Using VASP at the PBEsol level, we searched for the biaxial strain in the (11-20) plane giving Si4SnC5 (R3m) a volume per atom of 12.11 Å³, within 0.03 Å³. We can carry out calculations at 0, +1.2, +2.4 and +3.6 %, and at no other settings.

The first run, at 0 %, gives 11.40 Å³.

At this stage the value is too low. Given that stretching a crystal usually gives it more volume, the next setting is +2.4 %, at 11.86 Å³.

From the last two runs, a linear estimate gives roughly +3.7 %. The run at +3.6 %, the closest available, yields 12.10 Å³.

That falls within the tolerance, which ends the search after three runs.